## Dependence of the uniaxial stress of Hf4SiGeSn2O16 (P-4m2) on strain along [110] under uniaxial stress

This search determines the strain along [110] under uniaxial stress that brings the uniaxial stress of Hf4SiGeSn2O16 (P-4m2) to -1.5 GPa (tolerance 0.2 GPa). Each run is a PBEsol calculation in GPAW 26.7.0. Runs are available only at -1.6, -0.8, +0.8 and +1.6 %.

At +0.8 %, the starting point, the result is 0.8 GPa.

Because more stretching needs more tensile stress, a value that is too high calls for a move toward -0.8 %. That run gives -0.8 GPa.

A straight line through the last two runs reaches the target at about -1.50 %. The nearest available setting, -1.6 %, gives -1.5 GPa.

This is within the tolerance, and the search ends.